Minimum direct gap of BaSi6N8 (Imm2) as a function of biaxial strain in the (100) plane

The biaxial strain in the (100) plane is sought at which the minimum direct gap of BaSi6N8 (Imm2) comes to 5.030 eV, to within 0.004 eV. Runs use HSE06@PBE with GPAW 26.7.0. Structures used here come from an earlier relaxation with r2SCAN. The entries for this crystal cover -1, -0.5, 0, +0.5 and +1 % and no other settings.

At 0 %, the starting point, the result is 5.006 eV. This is too low, and one run does not show which way to go, so a second run is made at +0.5 %. It gives 4.975 eV. A straight line through the last two runs reaches the target at about -0.39 %. The nearest available setting, -0.5 %, gives 5.016 eV. By linear estimate from the last two runs, the target lies near -0.84 %. The run at -1 %, the closest setting available, gives 5.027 eV. The result meets the target of 5.030 eV within the tolerance. The search is complete.

The runs described above appear in the following table in order of execution.

| strain (%) | minimum direct gap (eV) |
|---|---|
| 0 | 5.006 |
| 0.5 | 4.975 |
| -0.5 | 5.016 |
| -1 | 5.027 |